**Screening sheets that contain sulfur for a target effective hole mass**

The task is to find, among 8 sheets that contain sulfur, one with an effective hole mass of 0.31 mₑ to within 0.03 mₑ. I run LDA in GPAW 26.7.0 with local orbitals for one candidate after another. Before these calculations, I relaxed the crystal structures with r2SCAN+D3(BJ).

The band gap of each candidate is known from earlier calculations and is listed below.

| candidate | form | band gap (eV) |
|---|---|---|
| Hf2SnS6 | single layer | 0.9 |
| MoS2 | 3 layers | 1.0 |
| Mo2SeS3 | 2 layers | 0.9 |
| W2TeSe2S | single layer | 1.4 |
| Sn2SeS3 | 2 layers | 0.9 |
| HfPtSe2S2 | single layer | 0.5 |
| GaIn3Se3S | 2 layers | 1.0 |
| SnSeS | single layer | 0.9 |

The choice follows what earlier results show for sheets that contain sulfur, namely that the effective hole mass tends to rise with the band gap.

1. The first candidate is Mo2SeS3, with an effective hole mass of 1.12 mₑ.
2. Above the target. A crystal with a smaller band gap comes next, HfPtSe2S2 with 0.5 eV, giving 0.28 mₑ.

This crystal meets the target, and I end the search.